The following question is considered: at which strain along [100] under uniaxial stress is a transverse strain of 0.066 % obtained for VWSi4 (Cmmm), within 0.010 %? It is answered by calculations with PET-OMAD-S in UPET 0.3.1. The settings open to calculation are restricted to -1, -0.5, +0.5 and +1 %.

At +1 %, the first run yields -0.135 %. The value obtained so far is too low. Since a crystal that is stretched in one direction usually shrinks across it, the next run is made at -0.5 %, which gives 0.073 %. The deviation from the target of 0.066 % is within the tolerance, so the search stops here, after two runs in all.